# Adjusting strain along [001] under uniaxial stress to reach a target density for Sr2PdO3 (Immm)

The question is which strain along [001] under uniaxial stress brings the density of Sr2PdO3 (Immm) to 6.194 g/cm³, within 0.005 g/cm³. It is answered by PBEsol calculations carried out with VASP 6.6.1. Runs are available at -1, 0, +1 and +2 % and at no intermediate or further settings.

The first calculation is done at +2 % and gives 6.096 g/cm³.

Because stretching a crystal usually lowers its density, a value that is too low indicates which side to search. The next setting was +1 %, and the result was 6.129 g/cm³.

Drawing a straight line through the last two points puts the target near -1.0 %. The run at -1 %, the nearest available setting, gives 6.192 g/cm³.

This meets the target within the tolerance. The search stops here, with three runs made in total.

For reference, the runs described above are collected in the table below in the order in which they were made.

| strain (%) | density (g/cm³) |
|---|---|
| 2 | 6.096 |
| 1 | 6.129 |
| -1 | 6.192 |